We want to know the strain along [11-20] under uniaxial stress for which the transverse strain of TiN (P6_3/mmc) comes to -0.194 % within 0.040 %. Calculations with GFN1-xTB, carried out in tblite 0.8.0, will tell us. The calculations in this exercise can only be run at the following settings: -2, -1, +1 and +2 %.

Our first run is at +2 %, and it comes out at -0.388 %. Our current result is too low, and we know that a crystal that is stretched in one direction usually shrinks across it. This tells us which side of the range to search, and the next run, with +1 %, gives -0.195 %. This is close enough to -0.194 %, so the answer is +1 %, where we obtain -0.195 %. The search took two runs.